At which strain along [010] under uniaxial stress does the transverse strain of Cu2Au3Pd2Si3 (P2/m) reach −0.69 %, within 0.07 %? We answer this with PBEsol calculations in VASP. Only the settings -1.6, -0.8, +0.8 and +1.6 % are available for runs.

The first run, at +0.8 %, gives −0.37 %. The value is too high. Since a crystal that is stretched in one direction usually shrinks across it, the next setting to try is +1.6 %, which gives −0.74 %. This is within the tolerance, so the search stops here. For exactly −0.69 %, interpolation between the runs gives about +1.492 %.